Calculations with rVV10 in VASP, one candidate at a time, are used to find which of 9 crystals that contain oxygen has a band gap of 2.8 eV, within 0.1 eV. The crystal structures used here had been relaxed beforehand with PBEsol.

The table below lists the candidates with their mean atomic mass, which is already known.

```
candidate,structure,mean atomic mass (u)
AlHgO2,R-3m,64.89
Cs2O,R-3m,93.94
Ru2SnPbO6,P4/mmm,62.40
ZnGeSn2O6,R3,47.14
CdCO3,R-3c,34.48
SrSnO3,R-3,50.87
LiTaO3,R3c,47.18
K2TaNbO6,Pm,44.80
ScAgO2,P6_3/mmc,46.21
```

We can be guided by a trend seen before in crystals that contain oxygen: those with a higher mean atomic mass mostly have a smaller band gap. We start with ScAgO2. The calculation gives 2.3 eV. This is too low, so we turn to a crystal with a lower mean atomic mass: CdCO3, with 34.48 u. It gives 2.7 eV. CdCO3 meets the target with 2.7 eV, after two runs.